We want to know at which biaxial strain in its plane the mean nearest-neighbour distance of Pb2SeS (single layer) comes to 2.715 Å, allowing 0.001 Å either way. LDA calculations in Quantum ESPRESSO will tell us. Keep in mind that runs exist for -1.6, -0.8, +0.8 and +1.6 % only.

The first run, at +0.8 %, gives 2.700 Å. Too low so far. Since one run says nothing about the direction, we add a run at +1.6 %. It gives 2.696 Å.

From a straight line through the last two points, the target should lie near -2.20 %. The closest setting we can use is -1.6 %, and there the result is 2.715 Å. The result is within the tolerance, and the search is finished after three runs.

Here are all of these runs together, in the order we carried them out.

| strain (%) | mean nearest-neighbour distance (Å) |
|---|---|
| 0.8 | 2.700 |
| 1.6 | 2.696 |
| -1.6 | 2.715 |